The question here is at which biaxial strain in the (001) plane the density of Ba2ZrRuO6 (Fm-3m) reaches 6.83 g/cm³, within 0.01 g/cm³. We answer it with PBE calculations in SIESTA. We were able to run the calculations at -3, -2, -1 and 0 %, and at no other settings.

Starting at 0 %, we obtain 6.64 g/cm³.

Because stretching a crystal usually lowers its density, a result that is too low tells us which side of the range to try next. We therefore choose −1 % and obtain 6.74 g/cm³.

Based on a linear estimate through the last two runs, the target should lie at about −1.9 %. At −2 %, the nearest available setting, the result is 6.83 g/cm³.

Since this matches the target of 6.83 g/cm³ within the tolerance, no further runs are needed.